**Screening crystals that contain platinum for a target band gap**

Question: which of 10 crystals that contain platinum has a band gap of 0.18 eV, within 0.04 eV? The band gap is calculated with LAK in VASP, one candidate at a time. All crystal structures had been relaxed with another method, r2SCAN+D3(BJ), before these runs. The table gives the known mean atomic mass for every candidate.

| candidate | mean atomic mass (u) |
|---|---|
| ZrPtSn2Se8 (P2/m) | 96 |
| ZrPtAs2Cl2 (P2/m) | 85 |
| TiPtTe4 (P2/m) | 126 |
| PtSeS (P3m1) | 102 |
| Pt2Se3S (P2_1/m) | 110 |
| PtS2 (CdI2 type) | 86 |
| PtSnSe2S2 (P3m1) | 89 |
| Pt2Sn2SeS7 (Cm) | 78 |
| Pt4TeSe4S3 (Cm) | 110 |
| HfPtTe4 (P2/m) | 147 |

The choice is guided by earlier results for crystals that contain platinum: a higher mean atomic mass has mostly come with a smaller band gap.

1. The first candidate, PtSeS, gives 0.36 eV.
2. The result is too high. Next comes Pt2Se3S, whose mean atomic mass is higher (110 u). It gives 0.21 eV.

This crystal is the one the search was looking for.